### Target volume per atom for Mg3Zn4O7 (R3m) and the biaxial strain in the (11-20) plane that gets there

Runs with PBE in VASP are used to pin down the biaxial strain in the (11-20) plane at which the volume per atom of Mg3Zn4O7 (R3m) equals 12.184 Å³, to within 0.020 Å³. For reference, the available settings are -1, 0, +1 and +2 %, and no others.

We begin at 0 %, which gives 12.316 Å³. −1 % was chosen next because stretching a crystal usually gives it more volume and the last value was too high. It comes out at 12.176 Å³. This meets the target of 12.184 Å³ to within the tolerance, and the search ends. Exactly 12.184 Å³ would fall at about −0.94 %, interpolating between the runs.